### Screening of crystals of space group Pm for a chosen band gap

Which of 10 crystals of space group Pm reaches a band gap of 0.830 eV? A deviation of up to 0.040 eV is accepted. The candidates are calculated one after the other, using LAK in VASP. Before these calculations, all structures were relaxed with PBE.

The mean atomic mass is available for all candidates. The table shows it.

```json
[
  {"candidate": "PtIrSiGe", "mean atomic mass (u)": 122},
  {"candidate": "Ta3VB4", "mean atomic mass (u)": 80},
  {"candidate": "GeSn2N4", "mean atomic mass (u)": 52},
  {"candidate": "TiNiWMoGe8", "mean atomic mass (u)": 81},
  {"candidate": "Ca2Ga3Ag3", "mean atomic mass (u)": 77},
  {"candidate": "AlGaIn2As4", "mean atomic mass (u)": 78},
  {"candidate": "SiGe5N8", "mean atomic mass (u)": 36},
  {"candidate": "Ga3In4BN8", "mean atomic mass (u)": 49},
  {"candidate": "Y3Sc4InN8", "mean atomic mass (u)": 42},
  {"candidate": "Ni2PdPtSi4", "mean atomic mass (u)": 66}
]
```

Earlier results cover crystals of space group Pm. Within this group, the band gap is mostly smaller when the mean atomic mass is higher. This trend guides the next choice.

The search starts with Y3Sc4InN8. The calculated band gap is 1.095 eV.

The last result is too high. A crystal with a higher mean atomic mass is next. This is Ga3In4BN8, with a mean atomic mass of 49 u. It gives 0.882 eV.

The last two results define a straight line. It reaches the target near a mean atomic mass of 51 u. GeSn2N4 is the nearest candidate left, at 52 u. It gives 0.846 eV.

Its value meets the target of 0.830 eV within the tolerance. The search stops with this crystal.